Finding the biaxial strain in its plane that gives ZrNbTe2S2 (single layer) a chosen work function

For ZrNbTe2S2 (single layer), I searched for the biaxial strain in its plane that gives a work function of 4.94 eV within 0.01 eV, using calculations with r2SCAN+rVV10 in VASP 6.6.1. The crystal structures used here had already been relaxed with r2SCAN. Runs were possible only at -2.4, -1.2, 0, +1.2 and +2.4 %, so I had to choose from these values.

My first run, at -1.2 %, gave 4.87 eV. With the value too low and only one point so far, I needed a second run to see the trend. At 0 % I got 4.90 eV. Using the last two runs for a linear estimate, I expected the target at roughly +1.6 %. At +1.2 %, the closest setting I had, the result was 4.93 eV. The result is within the tolerance, which ended the search after three runs.